### Which of the crystals of space group R-3m reaches the wanted bulk modulus

We search 11 crystals of space group R-3m for a bulk modulus of 188 GPa within 6 GPa, running PBE in SIESTA for one candidate after another. The table lists the mean nearest-neighbour distance of each candidate, taken from earlier calculations.

\begin{tabular}{lr}
\hline
candidate & mean nearest-neighbour distance (Å) \\
\hline
Zn3Au & 2.72 \\
Sc2Al2InN5 & 2.18 \\
LiInSe2 & 2.81 \\
Ge2SeS & 2.78 \\
ZnCdO2 & 2.23 \\
MgAl & 3.00 \\
InAgO2 & 2.14 \\
NiO & 2.10 \\
Ca4Li2CdAg & 3.27 \\
YInN2 & 2.41 \\
SrMgS2 & 2.78 \\
\hline
\end{tabular}

Earlier results for crystals of space group R-3m show that those with a larger mean nearest-neighbour distance mostly have a lower bulk modulus. This guides the choice of the next candidate. The search begins with Ge2SeS, whose bulk modulus is 56 GPa. Too low. The next candidate, NiO, has a smaller mean nearest-neighbour distance of 2.10 Å and gives 187 GPa. This crystal matches the target of 188 GPa, and the search ends after two runs.